Finding the biaxial strain in the (010) plane at which Pb6SeS5 (C2/m) reaches a set in-plane stress

I search for the biaxial strain in the (010) plane that gives Pb6SeS5 (C2/m) an in-plane stress of −0.735 GPa (tolerance 0.100 GPa), calculating with PET-OMat-S in UPET 0.3.1. My calculations are restricted to -1.5, -0.75, +0.75 and +1.5 %, so the answer has to come from those runs.

First run at +0.75 %: 0.649 GPa.

More stretching needs more tensile stress. With the current value too high, that points me to −0.75 %, and the run there gives −0.668 GPa. That is within the tolerance, so I stop here after two runs.